**Volume per atom of WMoSe4 (Pmma) as a function of biaxial strain in the (100) plane**

Which biaxial strain in the (100) plane gives WMoSe4 (Pmma) a volume per atom of 20.487 Å³ within 0.050 Å³? Calculations with PBE+D3(BJ) in VASP answer this. Runs are restricted to 0, +1, +2 and +3 %, with no intermediate settings possible.

We start at +1 % and obtain 20.133 Å³. The search moves to +3 %, because the value is too low and stretching a crystal usually gives it more volume. The result there is 20.780 Å³. A straight line through the last two runs reaches the target at about +2.1 %. The nearest available setting is +2 %, which gives 20.455 Å³. The tolerance is met, and the search concludes.

The table gives every run in the order of execution.

```
strain (%)  volume per atom (Å³)
1                         20.133
3                         20.780
2                         20.455
```